At what shear strain between [001] and [110] does the mean nearest-neighbour distance of LiAl3 (Cu3Au type) come to 2.846 Å, within 0.003 Å? This is settled by calculations with PBE in SIESTA 5.4.2. No settings other than 0, +2.25, +4.5 and +6.75 % were accessible to the calculations.

A first calculation at +2.25 % gives 2.825 Å. Since the value is too low and one run leaves the direction open, the next run is at +6.75 %, giving 2.780 Å.

By a linear estimate from the last two runs, the target lies at about +0.2 %. The nearest setting, 0 %, yields 2.847 Å. This is close enough to the target, and three runs suffice.